We wish to identify which of 11 crystals of two elements comes within 0.100 eV/atom of a cohesive energy of 2.735 eV/atom. Each candidate is calculated separately in VASP with PBEsol. Before these calculations were made, the structures were relaxed with HSE06. To guide the search we use the mean atomic mass, which is known for each candidate and shown in the following table.

```
candidate    structure  mean atomic mass (u)
InCl              Cmcm                    75
CdS          rock salt                    72
MgSe       zinc blende                    52
Na3P         ReO3 type                    25
InBr              Cmcm                    97
BP            wurtzite                    21
MgTe          wurtzite                    76
MgS           wurtzite                    28
MgSe         rock salt                    52
MgO           wurtzite                    20
CdS        zinc blende                    72
```

It helps to know a trend seen in earlier results for crystals of two elements: a higher mean atomic mass usually comes with a lower cohesive energy. We rely on this trend when picking candidates.

We begin with MgS. Its cohesive energy comes out as 3.959 eV/atom.

We are above the target, so we look for a higher mean atomic mass. The choice falls on MgSe (zinc blende), with 52 u, which gives 3.568 eV/atom.

The result exceeds the target. Following the rule of thumb, we move to a higher mean atomic mass and calculate CdS (rock salt), whose mean atomic mass is 72 u. The result is 2.828 eV/atom.

Since the value lies within the tolerance, this is the crystal we set out to find. In total the search required three runs.